Which of these 11 crystals of space group P-3m1 that contain copper has a maximum zone-centre phonon frequency without LO shift of 362.51 cm⁻¹, within 20.00 cm⁻¹? The maximum zone-centre phonon frequency without LO shift is calculated for one candidate at a time with PBEsol in the unnamed code. Already known for all candidates is the mean atomic mass, listed below.

| candidate | mean atomic mass (u) |
|---|---|
| Al3Cu2 | 42 |
| SrCaCu2P2 | 53 |
| CaCu2Sb2 | 82 |
| CuAuGe2 | 101 |
| Ni5CuSn6 | 89 |
| AlInCu2O4 | 42 |
| CuRh | 83 |
| CuIr | 128 |
| CuAuPd2Sn2 | 118 |
| CoCuSn2 | 90 |
| AlGaCu2O4 | 36 |

Among crystals of space group P-3m1 that contain copper, a higher mean atomic mass has mostly gone with a lower maximum zone-centre phonon frequency without LO shift in earlier results. That guides the choice here.

Candidate one is AlGaCu2O4, which gives 773.75 cm⁻¹. Since the result is too high, we turn to CoCuSn2, which has a higher mean atomic mass (90 u). It gives 249.94 cm⁻¹. Drawing a straight line through the last two results, the target should lie near a mean atomic mass of 78 u. The closest remaining candidate is CaCu2Sb2 (82 u), which gave 208.05 cm⁻¹. CaCu2Sb2 went the wrong way, which shows that the mean atomic mass alone does not settle it. Since the result is too low, we turn to SrCaCu2P2, which has a lower mean atomic mass (53 u). It gives 292.56 cm⁻¹. That is below the target. A crystal with a lower mean atomic mass should help, so Al3Cu2 (42 u) is next, giving 355.55 cm⁻¹. That does it. Al3Cu2 gives 355.55 cm⁻¹, close enough to 362.51 cm⁻¹.